To determine the pressure that gives CsLuMn2O6 (P-6m2) a density of 6.81 g/cm³ (within 0.02 g/cm³), I performed calculations with MACE-MPA-0 in MACE. Calculations are available only at the following settings: 0, 1.5, 3 and 6 GPa.

I started the search at 0 GPa, where the value comes out as 6.69 g/cm³.

The value so far is too low. Since pressure raises the density, I move to 1.5 GPa, which gives 6.81 g/cm³. This lies within the tolerance of the target, so I end the search here, after two runs.